**Tuning the biaxial strain in the (001) plane to reach a chosen volume per atom in GaBAs2 (P-4m2)**

The goal is a volume per atom of 18.214 Å³ for GaBAs2 (P-4m2), within 0.060 Å³. We look for the biaxial strain in the (001) plane that gives it. The runs use r2SCAN in GPAW 26.7.0. The catch is that runs exist for -2.4, -1.2, 0, +1.2 and +2.4 % and for nothing in between.

The search begins at +2.4 %, which gives 18.621 Å³. The value came out too high. What we know is that stretching a crystal usually gives it more volume. So 0 % is the sensible next step. It gives 18.038 Å³.

From a straight line through the last two runs, the target sits at roughly +0.7 %. Running at +1.2 %, the closest option, gives 18.332 Å³. So no available setting meets the target of 18.214 Å³. The neighbours 0 % and +1.2 % bracket it. Both results miss the tolerance. The nearer one is +1.2 %, giving 18.332 Å³. A linear estimate puts the target at about +0.7 %.

Here are all the runs from above, in the order they were made.

```
strain (%)  volume per atom (Å³)
2.4                       18.621
0                         18.038
1.2                       18.332
```